Determination of the biaxial strain in the (001) plane at which ZnCd2S3 (I-4m2) attains a prescribed strain normal to the plane

It is asked at which biaxial strain in the (001) plane the strain normal to the plane of ZnCd2S3 (I-4m2) reaches -1.5 %, within 0.3 %. The question is answered by calculations with Stillinger-Weber in LAMMPS 22 Jul 2025. The settings open to calculation are restricted to -3, -1.5, +1.5 and +3 %.

A value of -2.7 % results from the first run, at +3 %. The value obtained so far is too low. Since a crystal that is stretched in a plane usually gets thinner across it, the next run is made at -1.5 %, which gives 1.3 %. If the last two runs are joined by a straight line, the target is reached at about +1.6 %. The nearest setting that can be used is +1.5 %, where the value is -1.3 %. This value lies within the tolerance of the target, so the search is concluded after three runs.